Goal: find, among 12 crystals of space group P31m, one with a density of 5.5 g/cm³ (±0.1 g/cm³). Each candidate is calculated in turn with PET-OMAD-S+D3(BJ) in UPET 0.3.1.

The mean atomic mass is already known for each candidate:

```
candidate      mean atomic mass (u)
Al2Ga3InAs6                   68.96
Si5GeC6                       23.76
AlB5N6                        13.76
In6Sb2As3P                    99.02
Si5PbC6                       34.97
In6SbAs3P2                    91.45
Al5BN6                        19.15
AlGa5N6                       38.30
Al6SbAs3P2                    47.53
In6Sb2AsP3                    91.69
Si5SnC6                       27.60
Y3ScAl6In2N12                 36.30
```

Among crystals of space group P31m, those with a higher mean atomic mass have mostly had a higher density in earlier results. That guides which candidate to try. Starting with AlB5N6: 3.5 g/cm³. As the value fell short of the target, Al2Ga3InAs6, whose mean atomic mass is higher at 68.96 u, was calculated next and gave 5.0 g/cm³. A straight line through the last two results puts the target at a mean atomic mass of about 87.36 u. Closest among those left is In6SbAs3P2 (91.45 u), which gives 5.6 g/cm³. It matches 5.5 g/cm³, which ends the search after three runs.